Searching crystals that contain chlorine for a target effective electron mass

Among 11 crystals that contain chlorine, I look for an effective electron mass of 0.40 mₑ within 0.01 mₑ. Each candidate is calculated in turn with r2SCAN in VASP 6.6.1. I start from the band gap values of the candidates, known from earlier calculations and collected in the following table.

| candidate | band gap (eV) |
|---|---|
| Cs2SnCl6 (Fm-3m) | 3.208 |
| Ag4Br3Cl (P-43m) | 1.512 |
| TlCl (rock salt) | 2.717 |
| CsAlBr2Cl2 (R3m) | 1.290 |
| K3InCl6 (Fm-3m) | 4.396 |
| CsAg2Br2Cl (Ama2) | 2.648 |
| ZrBN2Cl (I-4m2) | 2.977 |
| Cs2ClF (R-3m) | 5.632 |
| LiAgCl2 (R-3m) | 3.101 |
| Mg4AsBrCl4 (Amm2) | 3.021 |
| Cs2Pb2Br3Cl3 (Fmmm) | 2.111 |

For crystals that contain chlorine, earlier results indicate that the effective electron mass is mostly larger where the band gap is larger. This guides my choice.

1. I start with Cs2ClF, whose effective electron mass comes out as 0.42 mₑ.
2. Too high. A crystal with a smaller band gap comes next, namely K3InCl6 at 4.396 eV, which gives 0.52 mₑ.
3. K3InCl6 does not follow the rule of thumb, indicating that factors other than the band gap also count. Since the value is too high, the next candidate should have a smaller band gap. I take Cs2SnCl6 (3.208 eV), which yields 0.61 mₑ.
4. The value for Cs2SnCl6 runs against the expected trend, so I cannot rely on the band gap alone. With the result above the target, I move to Cs2Pb2Br3Cl3, whose band gap of 2.111 eV is smaller. The calculation gives 0.23 mₑ.
5. From a linear estimate based on the last two results, I expect the target near a band gap of 2.602 eV. The nearest remaining candidate is CsAg2Br2Cl, at 2.648 eV, which yields 0.40 mₑ.

This crystal is the one sought, as its value is close enough to 0.40 mₑ to meet the tolerance.